The goal is to find which of 12 crystals of two elements has a Young's modulus of 72.04 GPa, within 8.00 GPa. The Young's modulus is calculated with MACE-MPA-0 in MACE, one candidate at a time.

For each candidate, the volume per atom is already known from earlier work. The table shows these values.

```
candidate,structure,volume per atom (Å³)
Pd3Ru,Cu3Au type,14.9
Co7Rh,Amm2,11.4
Th2Cu,I4/mcm,26.1
Al3Fe,Cu3Au type,14.0
Zn2Be,Amm2,12.4
ScN,zinc blende,14.7
Fe3Co,Fm-3m,11.8
Ge4Sn,R3m,25.6
NiRu2,P-62m,13.0
FePd4,R-3m,14.9
Co3Tc,Cu3Au type,11.6
Pd3Pt2,C2/m,15.5
```

We use a trend to guide the search. For crystals of two elements, earlier results link a larger volume per atom to a lower Young's modulus in most cases.

For the first run, I chose Th2Cu. Its calculated Young's modulus is 58.71 GPa. The value lies below the target. A crystal with a smaller volume per atom is therefore next. This is Ge4Sn, at 25.6 Å³. The result is 76.37 GPa. This crystal meets the target. No further candidates need to be checked.